The question here is at which thickness of a film with (11-20) faces the mean nearest-neighbour distance of MoN (WC type) reaches 2.109 Å, within 0.002 Å, and we answer it with PET-OMAD-S calculations in UPET. We're limited here, because the only settings available for a run are 5.7, 7.1, 8.5 and 10 Å.

Our opening run at 5.7 Å yields 2.068 Å.

An extreme setting was tried first, and its value is too low. The search therefore moves to the remaining side, starting with 7.1 Å, which yields 2.094 Å.

Right direction, not enough distance, so we push on to 8.5 Å, which gives 2.095 Å.

The last step helped but fell short, so the next run is at 10 Å, further along. It gives 2.110 Å.

That is within the tolerance of the target, so the search stops here.